# Biaxial strain in the (0001) plane and the volume per atom of NiSb (NiAs type)

We search for the biaxial strain in the (0001) plane that brings the volume per atom of NiSb (NiAs type) to 17.27 Å³ within 0.04 Å³, using PBEsol in SIESTA 5.4.2. We can run calculations only at -2, -1, 0, +1 and +2 %.

The search begins at 0 %, which gives 17.08 Å³. The current result is too low, and stretching a crystal usually gives it more volume. The search therefore tries +1 % next and obtains 17.27 Å³. The result lies within the tolerance, which ends the search after two runs.